The question to be answered is which of 14 films that contain aluminium has an ionisation energy of 5.53 eV, within 0.05 eV. The ionisation energy is calculated for one candidate at a time with PBE in VASP.

The table below lists the band gap of the candidates, taken from earlier calculations.

```
candidate            crystal structure                    film  band gap (eV)
Al10Ga5As9P6(100)                    –  10 Å, P at the surface            0.9
Al3Ga2As3P2(100)                  Imm2                   4.0 Å            1.9
AlInO3(11-20)                      R3c                  10.4 Å            1.7
LiAlS2(11-20)                      R3m                   5.7 Å            2.1
GaAlP2(11-20)                      R3m                  11.7 Å            1.2
AlAs(110)                  zinc blende                  10.1 Å            0.8
AlGa3SbAs3(11-20)                 P3m1                  10.3 Å            0.9
AlGaAsN(11-20)                     R3m                   7.2 Å            0.4
Al2In3Sb3As2(11-20)                R3m                   6.7 Å            0.4
Al3SbAsP(010)                     Imm2                   8.2 Å            0.7
AlIn3P4(010)                        Cm                   4.1 Å            2.0
Sc2AlN3(001)                      Immm                   9.2 Å            0.9
Al4BiSbAs2(11-20)                  R3m                   8.5 Å            0.8
LiAlO2(11-20)                     R-3m                  12.7 Å            3.6
```

Earlier results for films that contain aluminium show that those with a larger band gap mostly have a higher ionisation energy. This is used to guide the choice of the next candidate. A first calculation is made for AlGaAsN(11-20), giving 5.01 eV. The value lies below the target. A candidate with a larger band gap is therefore needed, and Al10Ga5As9P6(100), with 0.9 eV, is calculated, giving 5.32 eV. If the last two results are joined by a straight line, the target corresponds to a band gap of roughly 1.2 eV. Among those not yet calculated, GaAlP2(11-20) (1.2 eV) is nearest, and the result is 5.53 eV. The search is concluded here, as this crystal gives the required value.